**Locating a target electron affinity among films that contain oxygen**

This search covers 11 films that contain oxygen, and the aim is an electron affinity of 1.5 eV within 0.2 eV. Candidates are calculated one by one with PBE0@PBE in GPAW. Structures used here come from an earlier relaxation with PBEsol. The table below lists the band gap for each candidate, taken from earlier calculations.

```
candidate      crystal structure    film  band gap (eV)
MgTa2O6(001)            P4_2/mnm   4.6 Å          4.376
AlGaO3(0001)                 R-3   8.8 Å          6.279
SnO2(001)                 rutile   4.8 Å          2.796
ZrO2(100)               P4_2/nmc   7.2 Å          6.065
SiGeO4(100)               Pmn2_1   8.3 Å          3.740
LiAlO2(11-20)               R-3m   9.8 Å          5.912
CO2(0001)                 P3_121   4.6 Å          8.509
CdSnO3(11-20)                R-3   8.2 Å          3.296
Zn3CdO4(010)                  Cm   6.6 Å          3.437
Y2O3(0001)                  R-3c  10.0 Å          4.517
MgO(110)               rock salt   4.5 Å          3.602
```

The choice draws on earlier results for films that contain oxygen: those with a larger band gap mostly show a smaller electron affinity. The search opens with SnO2(001), which gives 5.2 eV. With the result too high, ZrO2(100) is chosen for its larger band gap of 6.065 eV. It yields 1.4 eV. With this result, the crystal sought has been found.